# Search over biaxial strain in the (100) plane for a chosen minimum direct gap of Li2TaNbO6 (Amm2)

At which biaxial strain in the (100) plane does the minimum direct gap of Li2TaNbO6 (Amm2) come to 3.858 eV, within 0.004 eV? This was answered with r2SCAN calculations in Quantum ESPRESSO. All structures were taken from prior relaxations with PBE. Runs were possible only at 0, +1.5, +3 and +4.5 %.

The search started at +3 %, which gave 3.885 eV. Too high, but one point did not fix the direction. A second run at +4.5 % gave 3.914 eV. A linear estimate from the last two runs put the target near +1.6 %. The run at +1.5 %, the closest setting available, gave 3.856 eV. As this lay within the tolerance, the search stopped here, having used three runs.

For reference, each run is listed below in order of execution.

```
strain (%),minimum direct gap (eV)
3,3.885
4.5,3.914
1.5,3.856
```